Calculations with r2SCAN+rVV10 in the unnamed code are used to find at which biaxial strain in the (110) plane the mean nearest-neighbour distance of PbO (P4/nmm) comes to 2.3301 Å, within 0.0010 Å. Only the settings -1.5, 0, +1.5 and +3 % can be used.

First run: 0 %, giving 2.3151 Å. The current result is too low. It is known that stretching a crystal usually moves its atoms apart. This points to +3 %, which gives 2.3300 Å. This is within the tolerance, so the search ends.